We seek, among 13 films with (10-10) faces, a crystal whose surface energy is 2.74 J/m², to within 0.10 J/m². Candidates are calculated one after another with PBEsol in Quantum ESPRESSO 7.5.

The mean nearest-neighbour distance of each candidate has been calculated before. The table that follows reports these results.

\begin{tabular}{lrrr}
\hline
candidate & crystal structure & film & mean nearest-neighbour distance (Å) \\
\hline
ScInN2(10-10) & R-3m & 5.6 Å & 2.078 \\
Cs3BrCl2(10-10) & P-3m1 & 8.6 Å & 3.220 \\
Ba2TiNbS6(10-10) & P-3m1 & 5.8 Å & 2.567 \\
CsC8(10-10) & P6/mmm & 8.6 Å & 1.612 \\
Nb2CN(10-10) & R-3m & 4.5 Å & 2.026 \\
MoN(10-10) & NiAs type & 5.0 Å & 2.065 \\
SiC(10-10) & NiAs type & 9.9 Å & 1.989 \\
Pd(10-10) & hcp & 14.1 Å & 2.695 \\
HfWN2(10-10) & P-3m1 & 5.0 Å & 2.087 \\
Ti3CN2(10-10) & P-3m1 & 5.2 Å & 1.922 \\
AlCu(10-10) & R-3m & 6.3 Å & 2.477 \\
NiPd(10-10) & R-3m & 5.4 Å & 2.478 \\
TaCrC2(10-10) & R-3m & 3.6 Å & 2.019 \\
\hline
\end{tabular}

Among films with (10-10) faces, a larger mean nearest-neighbour distance has in earlier results mostly gone together with a lower surface energy. The search draws on this tendency. A first calculation for Cs3BrCl2(10-10) gives a surface energy of 0.27 J/m². Too low a result points to a crystal with a smaller mean nearest-neighbour distance. The choice is NiPd(10-10), with 2.478 Å. It yields 2.08 J/m². A linear estimate gives a mean nearest-neighbour distance of about 2.207 Å for the target. Of the candidates left, HfWN2(10-10) lies closest, at 2.087 Å. It gives 0.93 J/m². With HfWN2(10-10), the search moves away from the target. The mean nearest-neighbour distance clearly does not account for everything. We proceed nonetheless. Since the value is too low, the next candidate should have a smaller mean nearest-neighbour distance. For CsC8(10-10) (1.612 Å), the result is 2.70 J/m². With this result the target is met within the tolerance. This crystal is the answer, and the search took four runs.